For BaSrZr2O6 (Pmm2), I look for the strain along [010] under uniaxial stress that brings the effective electron mass to 0.70 mₑ, with a tolerance of 0.01 mₑ. Each run is an r2SCAN calculation in VASP 6.6.1. All structures come from an earlier relaxation with PBEsol. For this question, I am limited to -1.5, -1, -0.5 and 0 %.

The first run, at 0 %, gives 0.60 mₑ. My first run used a setting at the end of the range, and its value came out too low. Only settings on one side remain, so I try -1 % next, which gives 0.70 mₑ. This result lies within the tolerance of the target value, so no further run is needed.